Which pressure gives ScAlGa2N4 (Pm) a lattice parameter c of 5.616 Å, to within 0.003 Å? We find out by calculating with r2SCAN in VASP. The runs are limited to 0, 2, 4 and 6 GPa, and nothing in between.

At 0 GPa, our first calculation gives 5.637 Å. Right now we are too high. Here the physics helps: pressure usually shortens the lattice parameters. That points us to 4 GPa, which gives 5.599 Å. We take a linear estimate through the last two runs: about 2.2 GPa. The nearest available setting, 2 GPa, gives 5.617 Å. Close enough: the result sits within the tolerance, so the search ends here.